### Choosing the biaxial strain in the (0001) plane that gives SiC (wurtzite) a wanted mean nearest-neighbour distance

The task is to find the biaxial strain in the (0001) plane that gives SiC (wurtzite) a mean nearest-neighbour distance of 1.899 Å. The result may differ from the target by 0.002 Å. Each run uses PBEsol in VASP. The only settings that can be computed are -2, -1, 0, +1 and +2 %.

At 0 %, the first run gives 1.884 Å. The last value was too low. It is known that stretching a crystal usually moves its atoms apart. We therefore try +1 %. With this setting the result is 1.898 Å. The result falls inside the tolerance. The search is complete.